The target is a distance to the site's neighbours of 2.2772 Å for MgO (rock salt), within 0.0050 Å. The setting to vary is the share of Mg replaced by Au. Each run uses PBEsol in the unnamed plane-wave code. Only the following settings can be computed: 0, 3.7, 6.25 and 12.5 %.

At 6.25 %, the first run yields 2.2665 Å.
The result falls short of the target. We need a second point to see the trend. At 3.7 %, the value is 2.2643 Å.
The last step went the wrong way. So the next run is at 12.5 %, on the other side. It gives 2.2787 Å.
This is within tolerance. The answer is 12.5 %, where the value is 2.2787 Å. The search used three runs.